At which biaxial strain in the (001) plane does the mean nearest-neighbour distance of Ba2ScBiO6 (P4/mmm) reach 2.2864 Å, within 0.0020 Å? Calculations with PET-OMat-S in UPET answer this. The available settings are 0, +1.5, +3 and +4.5 %, and no others can be run.

The first setting is 0 %, and it gives 2.2744 Å. So far the result is too low. It is known that stretching a crystal usually moves its atoms apart. This points to +3 % as the next setting, which gives 2.3007 Å. A straight line through the last two points crosses the target at about +1.4 %. Of the available settings, +1.5 % is nearest. It gives 2.2872 Å. This result is close enough to the target, so no further run is needed.